This search determines the strain along [1-100] under uniaxial stress that brings the mean nearest-neighbour distance of Si3Sb4 (P6_3/m) to 2.620 Å (tolerance 0.001 Å). Each run is a PET-OMAD-S calculation in UPET. Runs are available only at -3, -1.5, 0, +1.5 and +3 %.

At +3 %, the starting point, the result is 2.629 Å. The last result is too high. Given that stretching a crystal usually moves its atoms apart, the search continues with 0 %. The result there is 2.626 Å. Moving on in the same direction to -1.5 % gives 2.624 Å. A linear estimate from the last two runs puts the target near -4.5 %. The closest setting available is -3 %, and it yields 2.620 Å. This meets the target of 2.620 Å within the allowed deviation. No further runs are needed.